## Looking through films that contain niobium for a target density of states near the Fermi level

Finding which of the 12 films that contain niobium has a density of states near the Fermi level of 0.34 states/eV per atom, within 0.03 states/eV per atom, meant calculating the candidates one after the other, which I did with PBE in CP2K.

The table below lists the mean nearest-neighbour distance of each candidate, taken from earlier calculations.

```
candidate       crystal structure                     film  mean nearest-neighbour distance (Å)
Nb2NiW3(100)                    –  10 Å, Ni at the surface                                2.637
TaNbAsP(010)                 Imm2                    5.1 Å                                2.523
NbCo3(10-10)             P6_3/mmc                    9.0 Å                                2.442
Nb3B2(100)                 P4/mbm                   12.4 Å                                2.179
TiNbC(11-20)                 P3m1                    7.7 Å                                2.083
Nb2Ge3O10(001)                  –   7 Å, Nb at the surface                                1.903
TaNbC2(110)                P4/mmm                    4.4 Å                                2.136
NbPt2(110)                   Immm                    9.1 Å                                2.699
NbC(001)                rock salt                   13.3 Å                                2.182
NbWO4(010)                   Cmmm                   10.6 Å                                1.964
Ti2NbCN2(001)                Immm                   18.3 Å                                2.121
NbMo5(010)                   Cmmm                    8.9 Å                                2.694
```

Since earlier results for films that contain niobium show that a larger mean nearest-neighbour distance mostly comes with a higher density of states near the Fermi level, I let this guide the choice.

To begin with I took TiNbC(11-20), which gave 0.83 states/eV per atom.

Being too high, the result pointed to a crystal with a smaller mean nearest-neighbour distance. That was Nb2Ge3O10(001), at 1.903 Å, with a result of 0.35 states/eV per atom.

This is therefore the crystal the search was meant to find, reached after two runs.